### Determination of the strain along [110] under uniaxial stress yielding a specified transverse strain for LiHg (CsCl type)

A transverse strain of -0.54 %, within 0.06 %, was sought for LiHg (CsCl type) by varying the strain along [110] under uniaxial stress. All runs were performed with PBEsol in GPAW 26.7.0. Only the values -1.5, -0.75, +0.75 and +1.5 % can be sampled in the calculations.

A first run was made at -0.75 % and gave 0.32 %. The result up to this point was too high. This, together with the fact that a crystal that is stretched in one direction usually shrinks across it, led to +0.75 % being calculated next, and -0.24 % was obtained. By a linear estimate, the target is reached at about +1.55 %. The run at the nearest setting, +1.5 %, yielded -0.58 %. This lies within the tolerance, and the search was ended after three runs.